# Finding the strain along [001] under uniaxial stress that gives ZrTa2C3 (P2_1/m) a chosen volume per atom

This search asks which strain along [001] under uniaxial stress gives ZrTa2C3 (P2_1/m) a volume per atom of 11.685 Å³, with a tolerance of 0.006 Å³. The answer comes from a series of calculations with r2SCAN in the unnamed plane-wave code. Only -1, -0.5, 0, +0.5 and +1 % are available as settings for the runs, and any answer must be chosen from among them.

We begin with a first run at 0 %, which gives 11.672 Å³. Since the result so far is too low and since stretching a crystal usually gives it more volume, the sensible next step is +0.5 %. Running it gives 11.702 Å³. Since 0 % and +0.5 % are neighbours and the target 11.685 Å³ lies between their results, there is nothing left to try, and neither result is close enough. The best we can offer is 0 %, with 11.672 Å³. A straight line through the two results reaches the target at roughly +0.22 %.